Which of 12 sheets that contain zirconium has an ionisation energy of 6.27 eV, within 0.04 eV? To answer this, we calculated the ionisation energy of the candidates one at a time, with r2SCAN+rVV10 in VASP. The structures used here were relaxed beforehand with PBE+D3(BJ).

The table below lists the band gap of the candidates, taken from calculations carried out earlier.

```
candidate                    form  band gap (eV)
ZrHfS4                   2 layers           1.35
ZrS2                 single layer           1.41
ZrSe2                    2 layers           0.56
ZrHfSe4                  2 layers           0.62
ZrSeS                    4 layers           0.37
ZrHf3Se8             single layer           0.77
ZrSnSe3S             single layer           1.06
ZrHf4S10             single layer           1.49
ZrHfN2Cl2            single layer           2.37
ZrBrN      turned 180°, Br over N           1.82
Zr2HfSe6             single layer           0.71
Zr3Se2S4                 2 layers           0.92
```

Within sheets that contain zirconium, earlier results show the band gap and the ionisation energy rising together for the most part, with a larger band gap mostly meaning a higher ionisation energy, and this informed the order of the search. We began with ZrSnSe3S and obtained an ionisation energy of 6.32 eV. This is too high, so we turned next to a crystal with a smaller band gap, namely Zr3Se2S4, whose band gap is 0.92 eV. It gave 6.26 eV. This is the crystal that was sought, so the search ended here after two runs.